# Y2GaInO6 (P-6m2): pressure required for a given minimum direct gap

Objective: a minimum direct gap of 2.960 eV ± 0.030 eV for Y2GaInO6 (P-6m2), reached by adjusting the pressure. Method: PBEsol, run in Quantum ESPRESSO. The available settings are limited to 0, 4, 8, 12 and 16 GPa, and no runs are possible in between.

The first run, at 0 GPa, gives 2.672 eV. With 4 GPa, the next run gives 2.816 eV. This follows from the first run, which used the outermost setting and returned a value that was too low, so only one side of the range was left to search. A straight line through the two latest points meets the target near 8.0 GPa, so 8 GPa is chosen. Result: 2.947 eV. This agrees with the target within tolerance, which ends the search.